**Finding the share of Mg replaced by Cd that gives MgZnO2 (P-4m2) a target lattice parameter c**

Here we search for the share of Mg replaced by Cd that brings the lattice parameter c of MgZnO2 (P-4m2) to 4.59 Å within 0.02 Å, using PBE in the unnamed plane-wave code. We can only run the calculation at the following settings: 0, 33.3, 66.7 and 100 %.

The starting run at 0 % comes out at 4.55 Å.

With the first run at one end of the range giving too low a value, the search can only continue toward the other end. The next step is 33.3 %, which yields 4.65 Å.

The settings 0 % and 33.3 % are neighbours, and 4.59 Å lies between their results. Since neither is close enough, we report 0 % as the nearest, with 4.55 Å. A straight line between the two results would give 4.59 Å at about 13 %.